This section searches 12 crystals that contain hafnium for one with a volume per atom of 19.10 Å³ to within 0.30 Å³, calculating the volume per atom of each candidate in turn with PBEsol in VASP 6.6.1.

Known mean atomic mass of the candidates:

| candidate | structure | mean atomic mass (u) |
|---|---|---|
| Hf5VC4 | P-3m1 | 99.14 |
| HfTiGe2O8 | Pm | 41.63 |
| HfTiTa2Nb2C6 | P3m1 | 70.51 |
| HfSi2 | Cmcm | 78.22 |
| HfWMo2N2 | P4mm | 97.04 |
| Zr2Hf3SnO2 | C2 | 108.58 |
| Hf2VRu2N5 | I4/mmm | 68.01 |
| HfTiTa2N4 | P2/m | 80.54 |
| Hf3As2 | C2/m | 137.06 |
| Hf2Nb2N3 | R3m | 83.54 |
| Hf2Cr3CN4 | R-3m | 58.10 |
| HfCo2W | P4/mmm | 120.05 |

Earlier results for crystals that contain hafnium show that those with a higher mean atomic mass mostly have a larger volume per atom. This guides the choice of candidates.

1. Hf2Nb2N3 is taken first. Result: 12.36 Å³.
2. Below target, so the next choice is HfCo2W, with a higher mean atomic mass of 120.05 u. It yields 13.71 Å³.
3. The value is below the target. The next candidate, Hf3As2, has a higher mean atomic mass (137.06 u) and gives 18.96 Å³.

With a deviation from 19.10 Å³ inside the tolerance, this crystal is the one sought.